A prescribed Fermi velocity for WMoSiN (Pmm2) and the strain along [010] under uniaxial stress required to reach it

For WMoSiN (Pmm2), the strain along [010] under uniaxial stress is sought at which the Fermi velocity amounts to 3.88 ×10⁵ m/s, with a tolerance of 0.01 ×10⁵ m/s. Calculations with PBE in PySCF serve to find it. The settings open to calculation are restricted to 0, +1, +2 and +3 %.

At +1 %, the first run yields 3.82 ×10⁵ m/s. This falls short of the target, but one run alone does not reveal how the value responds to the setting. A second run at +2 % gives 3.88 ×10⁵ m/s. Since this falls within the tolerance, the search is complete, two runs having been made.